To find the biaxial strain in the (001) plane at which FeS2 (Pnnm) had a maximum zone-centre phonon frequency without LO shift of 431.01 cm⁻¹, within 3.00 cm⁻¹, a series of r2SCAN calculations was run in VASP 6.6.1. Runs were possible at -2, -1, 0, +1 and +2 % and at no intermediate or further settings.

At -2 %, the first run gave 485.02 cm⁻¹.

Since the first run was at the limit of the range and gave too high a value, every remaining candidate lay on one side of it. The following run used 0 % and returned 457.06 cm⁻¹.

Drawing a straight line through the last two results placed the target near +1.9 %. The closest setting available was +2 %, and it gave 430.12 cm⁻¹.

The search was therefore finished, having reached 431.01 cm⁻¹ within the tolerance.